This section reports on a search for the pressure at which MgZnO2 (P-4m2) attains a density of 4.2 g/cm³, with a tolerance of 0.1 g/cm³. All runs use PBE+D3(BJ)-ATM in the unnamed code. It should be noted that results can be obtained only at 0, 5, 10 and 15 GPa.

The initial run was made at 5 GPa and produced 4.4 g/cm³.

The value obtained so far is too high. Since pressure raises the density, the next run was made at 0 GPa, which gives 4.2 g/cm³. The tolerance is met, and the search is accordingly closed.